For 12 crystals that contain palladium, the formation energy is computed one by one with PBE using SIESTA 5.4.2, until a value of −0.7181 eV/atom within 0.0400 eV/atom is found. Values of the volume per atom are available for all candidates from earlier calculations. They are set out in the following table.

| candidate | volume per atom (Å³) |
|---|---|
| PdPtSiGe (Pmn2_1) | 16.146 |
| MnFeNi3Pd3 (P4mm) | 13.113 |
| Ni2Pd4SiGe2 (Pm) | 14.357 |
| SrPd2Sb2 (P4/nmm) | 24.390 |
| TiPd (CsCl type) | 15.973 |
| Y5Pd2Bi (I4/mcm) | 26.467 |
| CaPd (CsCl type) | 22.237 |
| PdRuSi4 (R-3m) | 15.965 |
| FeNiPdRh (Pmmm) | 13.316 |
| K2PdO2 (Immm) | 17.851 |
| PdF4 (I4_1md) | 13.258 |
| CoNi2PdGe4 (Pm) | 14.460 |

In earlier results for crystals that contain palladium, the volume per atom and the formation energy mostly change in opposite directions: a larger volume per atom is accompanied by a lower formation energy. The choice of candidates follows this trend.

1. The first crystal calculated is FeNiPdRh, with a formation energy of −0.0564 eV/atom.
2. Since the result is too high, a larger volume per atom is required. The candidate CaPd (22.237 Å³) gives −0.7021 eV/atom.

The crystal looked for is thus identified, its result matching the target of −0.7181 eV/atom.